## A crystal with a set basal-plane product of resistivity and mean free path, sought among crystals that contain tungsten

A search is made among 11 crystals that contain tungsten for a basal-plane product of resistivity and mean free path of 37.0 ×10⁻¹⁶ Ω m², within 0.6 ×10⁻¹⁶ Ω m². One candidate at a time is calculated, with PBEsol in Quantum ESPRESSO 7.5. Known volume per atom of the candidates, from previous calculations:

| candidate | volume per atom (Å³) |
|---|---|
| AlCoIrW (P4mm) | 13.007 |
| NbWCN (P3m1) | 10.543 |
| TaNbW2 (P4/mmm) | 16.457 |
| TiWN (P3m1) | 11.921 |
| AlWCN (P3m1) | 11.739 |
| WMoC (I-4m2) | 12.117 |
| NbWMo (I4mm) | 16.063 |
| TaWMoC2 (R3m) | 11.819 |
| NbW2 (I4/mmm) | 16.193 |
| Ti2W3 (I4/mmm) | 15.799 |
| Ta2WCN2 (P-6m2) | 10.617 |

The choice was guided by earlier results for crystals that contain tungsten: where the volume per atom is larger, the basal-plane product of resistivity and mean free path is mostly smaller.

For Ta2WCN2, taken first, the basal-plane product of resistivity and mean free path is 17.8 ×10⁻¹⁶ Ω m².

Since the last value falls short of the target, a candidate with a smaller volume per atom is chosen. NbWCN (10.543 Å³) gives 36.8 ×10⁻¹⁶ Ω m².

With this, a crystal matching the target of 37.0 ×10⁻¹⁶ Ω m² is identified. The search ends here.